BeSiP2 (R3m): which share of P replaced by As gives a mean nearest-neighbour distance of 2.2398 Å, to within 0.0050 Å? Calculations with PBEsol in VASP 6.6.1 should answer this. The available settings are 0, 25, 75 and 100 %. No runs are possible between or beyond them.

At 100 % the result is 2.2638 Å.

An end setting was used first and its value is too high. Only one side is left to search, and 25 % comes next, with 2.1790 Å.

A straight line through the last two runs reaches the target at about 79 %. Nearest available setting is 75 %, which gives 2.2366 Å.

Inside the tolerance, so search finished. Total: three runs.